## Data on NiSe2 (CdI2 type): lattice parameter a versus share of Ni replaced by Pt

Calculations with rVV10 in the unnamed code were used to determine at which share of Ni replaced by Pt the lattice parameter a of NiSe2 (CdI2 type) comes to 3.771 Å, within 0.010 Å. Runs are available at 0, 33.3, 66.7 and 100 % and at no other settings, which means the setting in question can only be one of these.

At 33.3 %, the first value obtained is 3.698 Å. Being too low, this value calls for a second run to settle the direction, made at 66.7 % and giving 3.765 Å. Since the value is within the tolerance, the search ends at this run, having used two runs in total.